The aim was to identify the biaxial strain in the (10-10) plane at which ZnCd2Te2Se (P3m1) has a volume per atom of 29.77 Å³, within 0.06 Å³. To this end, Stillinger-Weber calculations were carried out with LAMMPS 22 Jul 2025. Runs can be performed only at the settings -1.6, -0.8, 0, +0.8 and +1.6 %, and no intermediate values are accessible.

At +0.8 %, a value of 30.06 Å³ was obtained. The value obtained so far was too high. Since stretching a crystal usually gives it more volume, the search moved to 0 %, which gave 29.78 Å³. This result agrees with the target within the tolerance, so that no further runs were required.